### Target lattice parameter a for Si (diamond) through adjustment of the share of Si replaced by Ge

We want to find the share of Si replaced by Ge at which Si (diamond) has a lattice parameter a of 5.77 Å, give or take 0.02 Å. The runs use revPBE in GPAW. The choice is limited to 0, 25, 50, 87.5 and 100 %. Runs at other settings are not possible.

The search begins at 50 %, with a result of 5.64 Å.

The value is below the target. With only one point we cannot tell the direction, so we try 25 % next and get 5.57 Å.

Drawing a straight line through the last two results, we expect the target at about 96 %. The nearest setting we can use is 100 %, and it gives 5.81 Å.

A linear estimate from the last two runs puts the target near 87 %. We run at 87.5 %, the closest setting available, and get 5.76 Å.

That is close enough to the target of 5.77 Å, and the search stops after four runs.